# Selecting from crystals that contain carbon by density

Goal: among 14 crystals that contain carbon, a crystal with a density of 10.2 g/cm³ (within 0.3 g/cm³). Each candidate was run singly with PBE in the unnamed code.

The mean atomic mass of each candidate was already known:

\begin{tabular}{lr}
\hline
candidate & mean atomic mass (u) \\
\hline
Bi2C (P6\_3/mmc) & 143 \\
Si5C (Cmmm) & 25 \\
CaCu3C2 (P6/mmm) & 42 \\
Ti4C3 (Pm-3m) & 33 \\
RhC3 (I4/mmm) & 35 \\
TaMo2C3 (I4mm) & 68 \\
Si2C3 (P-6m2) & 18 \\
Ba2C3 (R-3m) & 62 \\
BeC (Cmcm) & 11 \\
BC2 (P4\_2/mmc) & 12 \\
Ta5C (P4/mmm) & 153 \\
Pd3C (Cu3Au type) & 83 \\
SiB5C (C2/m) & 13 \\
ZrNb2C3 (P-3m1) & 52 \\
\hline
\end{tabular}

For crystals that contain carbon, earlier results showed mean atomic mass and density rising together: where the mean atomic mass was higher, the density was mostly higher as well. The candidates were chosen accordingly.

1. First candidate: CaCu3C2. Its density came out as 6.0 g/cm³.
2. To bring the value up toward the target, a higher mean atomic mass was tried: Pd3C, at 83 u, which gave 10.1 g/cm³.

Its result lay within the tolerance, so this was the crystal looked for. The search ended after two runs.